We want the density of Ti5Co11 (P4mm) to come to 8.00 g/cm³, within 0.01 g/cm³, and ask which biaxial strain in the (100) plane achieves this. The answer comes from PBEsol calculations in VASP. We can carry out runs at -0.8, 0, +0.8 and +1.6 % and at no other settings.

At +0.8 %, the starting point, the result is 7.96 g/cm³. So far the value is too low. Physics gives a clear hint here: stretching a crystal usually lowers its density. Following that hint, we move to -0.8 % and obtain 8.06 g/cm³. Drawing a straight line through the last two results, we expect the target at roughly +0.16 %. We run at 0 %, the closest available setting, and obtain 8.01 g/cm³. This is within the tolerance, and the search ends here after three runs.